# The thickness of a hydrogen-capped film with (0001) faces at which Si (P6_3/mmc) reaches a given electron affinity

The runs below search for the thickness of a hydrogen-capped film with (0001) faces that gives Si (P6_3/mmc) an electron affinity of 3.882 eV, allowing 0.007 eV either way. They were done with PBE in Quantum ESPRESSO 7.5. The data set contains runs for 9.5, 12.7, 15.9 and 19.1 Å, and for no other settings.

Starting at 12.7 Å, the calculation gives 3.819 eV.

Since the value is too low and the direction is not yet known, a second run is made at 19.1 Å. The result is 3.885 eV.

That lies close enough to the target of 3.882 eV, so no further runs are needed.